The question was which of 11 crystals of space group P6/mmm has a density of 2.927 g/cm³, within 0.200 g/cm³. The density was calculated with PBE in the unnamed code, for one candidate at a time. Known values of the mean atomic mass for all candidates are listed below.

```
candidate  mean atomic mass (u)
Nb2SnSe                    95.9
TlH5                       34.9
Ge2Sb2Te                  103.3
BaTiO2                     54.3
K4CuPb                     71.2
SiC2F                      17.8
TaF                       100.0
Yb                        173.1
BeTe2                      88.1
InSbO2                     67.1
RuB5                       25.9
```

In the search, use was made of earlier results for crystals of space group P6/mmm, which show that a higher density is mostly found together with a higher mean atomic mass.

The search was started with BaTiO2, which gave 4.695 g/cm³. The result exceeded the target, and RuB5, whose mean atomic mass was 25.9 u, was chosen for its lower mean atomic mass. It gave 4.318 g/cm³. Too high a result was obtained, and the next candidate, SiC2F, was picked for its lower mean atomic mass of 17.8 u. Its result is 2.870 g/cm³. The target of 2.927 g/cm³ is met within the tolerance, so this crystal is the one that was sought.